For KAg2PS4 (I-42m), the biaxial strain in the (100) plane is sought at which the volume per atom equals 22.39 Å³ within a tolerance of 0.04 Å³. The calculations use PBEsol in GPAW 26.7.0. At settings other than 0, +1, +2 and +3 %, no runs could be done.

The first run, at +1 %, gives 22.08 Å³. It is known that stretching a crystal usually gives it more volume. With the current value too low, the search therefore moves to +2 %, where the result is 22.28 Å³. A straight line fitted through the two latest points meets the target near +2.5 %. The closest setting available, +3 %, yields 22.49 Å³. The settings +2 % and +3 % are adjacent, and the target of 22.39 Å³ lies between their results, but neither result falls within the tolerance. The closer of the two is +3 %, with 22.49 Å³. Linear interpolation between them reaches the target at about +2.5 %.